Determination of the biaxial strain in the (001) plane at which SrF2 (fluorite) attains a prescribed mean nearest-neighbour distance

The biaxial strain in the (001) plane at which the mean nearest-neighbour distance of SrF2 (fluorite) attains 2.454 Å, to within 0.002 Å, is to be determined. For this purpose, calculations are carried out with LDA using GPAW 26.7.0. The settings open to calculation are restricted to -1.5, 0, +1.5 and +3 %.

The starting point is +3 %, for which 2.486 Å is found. Because the current result is too high and stretching a crystal usually moves its atoms apart, the search proceeds to +1.5 %. The value found there is 2.470 Å. A linear estimate from the last two runs places the target at about 0.0 %. The run is therefore made at 0 %, the nearest available setting, and yields 2.455 Å. This value lies within the tolerance of the target, so the search is concluded after three runs.